The task is to find which of 8 sheets that contain antimony has an ionisation energy of 7.68 eV, to within 0.07 eV. Calculations with HSE06 in VASP give the ionisation energy of one candidate at a time. We take the geometries from an earlier relaxation with PBEsol. The following table reports the band gap of each candidate as known from earlier calculations.

| candidate | band gap (eV) |
|---|---|
| BiSb3Se6 | 1.0 |
| ScSbI6 | 3.1 |
| MnBiSbTe4 | 1.1 |
| Bi2Sb2Te5S | 1.1 |
| BiSb5Se9 | 1.0 |
| SbCl3 | 3.7 |
| Sb2As2Te5S | 0.8 |
| Bi3SbTe4Se2 | 1.2 |

Earlier results for sheets that contain antimony show that those with a larger band gap mostly have a higher ionisation energy, and this guides the choice of the next candidate.

For the first candidate, Sb2As2Te5S, the calculation gives 4.77 eV.

Too low, so we pick a crystal with a larger band gap. The choice is SbCl3, at 3.7 eV, which gives 7.70 eV.

This meets the target of 7.68 eV, so this crystal is the one sought.